### Determination of the biaxial strain in the (0001) plane that sets the density of Si7GeC8 (R3m)

Target: a density of 3.501 g/cm³ for Si7GeC8 (R3m), within 0.008 g/cm³. Variable: biaxial strain in the (0001) plane. Method: PET-OMat-S in UPET. Runs are possible only at the following settings: -0.8, 0, +0.8 and +1.6 %.

At 0 %, the first calculation yields 3.547 g/cm³. So far the result is too high. It is known that stretching a crystal usually lowers its density. The next setting is therefore +1.6 %, and it yields 3.446 g/cm³. By a linear estimate through the last two points, the target lies at about +0.73 %. The next run uses +0.8 % and yields 3.497 g/cm³. The result matches 3.501 g/cm³ within the tolerance. The search ends here.